# A worked search: Young's modulus across crystals that contain tin

Among 11 crystals that contain tin, we look for a Young's modulus of 159.3 GPa. Anything within 8.0 GPa will do. The Young's modulus comes from PET-OMat-S calculations in UPET 0.3.1, done for one candidate after another.

Earlier calculations give the volume per atom of each candidate. They are listed below.

```
candidate,volume per atom (Å³)
Hf5SnN6 (C2/m),12.4
Sn3N4 (Fd-3m),13.6
Si7Ge2Sn (R3m),22.4
Ca6SnBiN2 (Fm-3m),23.6
Ge7Sn5 (R3),29.0
SnSe (P4_2/mmc),31.2
Sn3PbSe4 (Pm-3m),28.4
GeSnO4 (Cmmm),11.2
Si4SnC5 (R3m),11.6
AuPdSn8 (C222),25.7
SiSn2Pb (Pmm2),33.8
```

Among crystals that contain tin, a larger volume per atom mostly goes with a lower Young's modulus. This guides our choice.

The first candidate is Si4SnC5. Its Young's modulus comes out at 355.0 GPa.

Above the target, so the next candidate should have a larger volume per atom. AuPdSn8, at 25.7 Å³, gives 42.4 GPa.

Draw a straight line through the last two results. It puts the target at a volume per atom of about 20.4 Å³. Of the candidates left, Si7Ge2Sn comes nearest, at 22.4 Å³. It gives 122.5 GPa.

To bring the value up, the next candidate has a smaller volume per atom: Sn3N4 (13.6 Å³). The result is 235.2 GPa.

After four runs, the search stops here. The results so far and the search rule point to a volume per atom between 13.6 Å³ and 22.4 Å³. None of the untried candidates has a value in that range. The closest result was that of Si7Ge2Sn, at 122.5 GPa.